# Target work function for HfC (rock salt), varying the thickness of a film with (001) faces

Goal: find the thickness of a film with (001) faces at which the work function of HfC (rock salt) reaches 4.453 eV, within 0.060 eV. Calculations with LDA in VASP 6.6.1 answer this. Possible settings: 4.6, 6.9, 9.2 and 11.4 Å only.

First run at 9.2 Å gives 4.242 eV.

Too low, with no direction known from one run. Second run at 6.9 Å: 4.210 eV.

That step went the wrong way. The next run, at 11.4 Å on the other side, gives 4.490 eV.

Close enough to 4.453 eV, and the search stops here.